Among 11 crystals that contain zirconium, which one has a density of states near the Fermi level of 0.372 states/eV per atom to within 0.010 states/eV per atom? We calculate the density of states near the Fermi level with r2SCAN in the unnamed code, taking one candidate at a time. The following table gives the volume per atom for each candidate. All values come from earlier calculations.

```
candidate,structure,volume per atom (Å³)
ZrHf2C2N,P3m1,12.392
ZrNiGe,P6_3mc,15.875
Zr2V2SiGe,P4mm,16.576
ZrSe,NiAs type,19.986
Zr4BN3,Pm-3m,12.616
Zr2Ta2CN,P3m1,14.986
ZrTaN2,P-3m1,11.591
ZrHf3CN3,Amm2,11.947
ZrWC,P3m1,14.393
ZrHfAlN3,I4mm,10.885
Zr2Al,I4/mcm,21.028
```

Earlier results for crystals that contain zirconium show that those with a larger volume per atom mostly have a higher density of states near the Fermi level. We use this to guide the choice among the candidates. Starting with ZrHf2C2N, we obtain a density of states near the Fermi level of 0.153 states/eV per atom. We are below the target, so a crystal with a larger volume per atom comes next. For ZrNiGe, with 15.875 Å³, the value is 0.248 states/eV per atom. A linear estimate based on the last two points places the target at a volume per atom of roughly 20.421 Å³. We therefore calculate ZrSe, whose volume per atom of 19.986 Å³ is closest, and obtain 0.378 states/eV per atom. This is close enough to the target of 0.372 states/eV per atom, so this is the crystal we set out to find.